Our goal is a crystal with an energy above the bulk of 0.255 J/m², allowing 0.008 J/m² either way. There are 12 single layers that contain iodine to choose from, and each calculation, done with PET-OMat-S+D3(BJ) in UPET, covers one of them. Here is the mean nearest-neighbour distance of each candidate, taken from earlier calculations.

```
candidate  mean nearest-neighbour distance (Å)
InTeI                                    2.897
BiSbI6                                   3.044
BiSbSe2I2                                2.914
Sb2S2IBr                                 2.657
CrI2                                     2.730
ThTe2I2                                  2.995
HfIN                                     2.442
Bi2I5Br                                  3.019
SnPbI4                                   3.205
As4P3I3                                  2.556
LaIO                                     2.753
SI2O6                                    1.722
```

Among single layers that contain iodine, a larger mean nearest-neighbour distance has mostly gone with a lower energy above the bulk in earlier results, which tells us where to look.

1. We start with As4P3I3, which gives 0.373 J/m².
2. That's above the target. Next is BiSbI6, whose mean nearest-neighbour distance is larger at 3.044 Å, and it gives 0.204 J/m².
3. Drawing a straight line through the last two points, we expect the target near a mean nearest-neighbour distance of 2.897 Å. The closest candidate left is InTeI, at 2.897 Å. Its result is 0.256 J/m².

So this crystal is the one we were looking for.